Finding the biaxial strain in the (001) plane at which ZnGa4CdO8 (C2/m) has the desired band gap

For ZnGa4CdO8 (C2/m), the biaxial strain in the (001) plane is sought at which the band gap equals 0.753 eV to within 0.005 eV. The calculations use PBE in Quantum ESPRESSO 7.5. The runs are restricted to the settings -1, -0.5, 0, +0.5 and +1 %. Intermediate values cannot be computed.

A first run is made at 0 %. It gives 0.808 eV. The value is too high, but a single run does not indicate the direction. A second run at +0.5 % gives 0.781 eV. The last two runs, joined by a straight line, point to about +1.02 %. At +1 %, the nearest setting available, the result is 0.753 eV. This value meets the tolerance, and no further runs are needed.